PET-OMat-S calculations in UPET are used to find the biaxial strain in the (001) plane at which the volume per atom of Ti3WSi3Ge (Pm) equals 15.22 Å³ to within 0.04 Å³. Runs are available at -1.2, 0, +1.2 and +2.4 % and at no other settings.

We begin at +2.4 % and obtain 15.66 Å³. The value obtained so far is too high. Since stretching a crystal usually gives it more volume, the next run uses +1.2 %, which gives 15.44 Å³. The linear estimate from the last two runs is about 0.0 %. The nearest setting we can use is 0 %, and it gives 15.20 Å³. With this result inside the tolerance, we stop after three runs.

The table below lists every run described above, in the order in which it was made.

| strain (%) | volume per atom (Å³) |
|---|---|
| 2.4 | 15.66 |
| 1.2 | 15.44 |
| 0 | 15.20 |